Calculations with r2SCAN+SOC in the unnamed plane-wave code are used to search 9 crystals of space group C222 for one with a density of 9.283 g/cm³, within 0.200 g/cm³. Only one candidate is calculated at a time.

The following table gives the known mean atomic mass of every candidate.

| candidate | mean atomic mass (u) |
|---|---|
| TaV2Ge6 | 79.85 |
| TiTa2Si6 | 64.25 |
| TiSi2O6 | 22.23 |
| TaNb2Ge6 | 89.17 |
| TiNb2Si6 | 44.69 |
| Ti2VGe6 | 64.72 |
| Al5InAs6 | 58.27 |
| Si2SnO6 | 30.10 |
| TiV2Si6 | 35.36 |

For crystals of space group C222, earlier results indicate that the density is mostly higher where the mean atomic mass is higher. This trend is used in choosing the next candidate. The first candidate is TiV2Si6, and its density is found to be 4.531 g/cm³. Since the result falls short of the target, the next candidate should have a higher mean atomic mass. TaV2Ge6 is chosen (79.85 u), and 8.836 g/cm³ is obtained. A straight-line estimate gives a mean atomic mass of approximately 84.47 u for the target. Of the candidates left, TaNb2Ge6 lies nearest, at 89.17 u, and a value of 9.191 g/cm³ is found. This result is within the tolerance of the target, so the search among the crystals is complete.